Among 13 crystals of four elements, one with a minimum direct gap of 2.10 eV, within 0.08 eV, is sought. Each candidate gets a separate PBEsol calculation in VASP. The table lists the mean nearest-neighbour distance for each candidate, taken from earlier calculations.

| candidate | structure | mean nearest-neighbour distance (Å) |
|---|---|---|
| YAlInN3 | P3m1 | 2.2346 |
| Y2GaInN4 | R3m | 2.3061 |
| ZrGe3Sn2O9 | Cmmm | 2.0328 |
| CsKSiF6 | F-43m | 2.0093 |
| LuYAl2O6 | Fm-3m | 1.9804 |
| ScAlCO | P6_3mc | 1.9498 |
| K2LuCuI6 | Fm-3m | 3.0589 |
| BaZrGa2O6 | R32 | 2.0300 |
| SrZr2SnO6 | Pmm2 | 2.1256 |
| KLiTa2Se6 | R3 | 2.5613 |
| ZrZnCu2S4 | I-42m | 2.3045 |
| Li3NbTe3S | R3m | 2.4543 |
| LaIn2BiO6 | R32 | 2.1794 |

Among crystals of four elements, earlier results link a larger mean nearest-neighbour distance to a smaller minimum direct gap in most cases. The search uses this. The first candidate is ZrZnCu2S4, with a minimum direct gap of 1.06 eV. This is too low, so the next candidate has a smaller mean nearest-neighbour distance: LaIn2BiO6, at 2.1794 Å. It gives 2.05 eV. With this result, the crystal sought is found after two runs.